Which of the crystals that contain oxygen has the required Young's modulus

The task is to find a crystal with a Young's modulus of 55.7 GPa, within 8.0 GPa, among 14 crystals that contain oxygen. The Young's modulus of each candidate is computed separately with MACE-MPA-0 in MACE 0.3.16. Earlier calculations give the following values of formation energy for the candidates.

```
candidate                  formation energy (eV/atom)
Ca4BiAsO (I4mm)                               −1.6553
Ba3CaN2O (P4/mmm)                             −0.9962
La4AlGa3O12 (R-3)                             −2.9918
LaScAl2O6 (P4/mmm)                            −3.2258
Hf2SiSnO8 (P-1)                               −2.8375
BaZr2PbO6 (Cmcm)                              −2.9830
Al5BO (C2)                                    −0.4316
SrSiO3 (cubic perovskite)                     −2.8733
NbAlO4 (P2_1/c)                               −2.7157
AuB3O6 (C2)                                   −1.8646
MgZn2HgO4 (Pm)                                −1.5264
MgSb2O6 (P-42_1m)                             −1.8042
MgSc2In2CdO8 (Pm)                             −2.3926
BaSrRuO4 (I4mm)                               −2.1691
```

The choice is guided by a trend seen in earlier results for crystals that contain oxygen: a higher formation energy mostly comes with a lower Young's modulus. A first calculation, for La4AlGa3O12, yields a Young's modulus of 219.4 GPa. The result exceeds the target. We therefore choose MgZn2HgO4, whose formation energy is higher (−1.5264 eV/atom), and obtain 81.1 GPa. Drawing a straight line through the last two points gives a target formation energy of about −1.2573 eV/atom. The candidate closest to this is Ba3CaN2O, with −0.9962 eV/atom. It yields 58.0 GPa. The search therefore ends with this crystal.